We seek the strain along [100] under uniaxial stress at which the volume per atom of Ti2CN (Pmmn) reaches 9.849 Å³ within 0.009 Å³, using calculations with MACE-MPA-0 in MACE. Calculations are available only at -0.8, 0, +0.8 and +1.6 %.

The first run, at 0 %, gives 9.820 Å³. The result is too low. It is known that stretching a crystal usually gives it more volume, which points to +0.8 %. The run at +0.8 % gives 9.864 Å³. Neither 0 % nor +0.8 %, which are neighbours among the available settings, gives a result within tolerance, although the target 9.849 Å³ lies between their results. Of the two, +0.8 % is closer, with 9.864 Å³. A linear estimate places the target at about +0.53 %.